Which of 11 crystals of two elements reaches a band gap of 1.0 eV, to within 0.1 eV? Candidates are calculated in turn with PW91 in GPAW. The calculations rest on structures relaxed earlier with PBEsol. The table gives the known mean atomic mass of every candidate.

| candidate | mean atomic mass (u) |
|---|---|
| SiS2 (P3_221) | 30.74 |
| Cs2S3 (Cmc2_1) | 72.40 |
| Ge7Sn (P3m1) | 78.39 |
| SiC7 (P3m1) | 14.02 |
| SiC3 (Imm2) | 16.03 |
| MgAg2 (Cmcm) | 80.02 |
| MnSi (P2_13) | 41.51 |
| GaF3 (R-3c) | 31.68 |
| Zr3Hf (P6_3/mmc) | 113.04 |
| MgS (rock salt) | 28.18 |
| BP (zinc blende) | 20.89 |

The choice is guided by earlier results for crystals of two elements: in these, a higher mean atomic mass mostly comes with a smaller band gap.

SiC3 comes first and gives 0.5 eV. A value that is too low calls for a lower mean atomic mass, so SiC7, whose mean atomic mass is 14.02 u, is calculated next, giving 1.0 eV. This crystal is the one sought, which ends the search after two runs.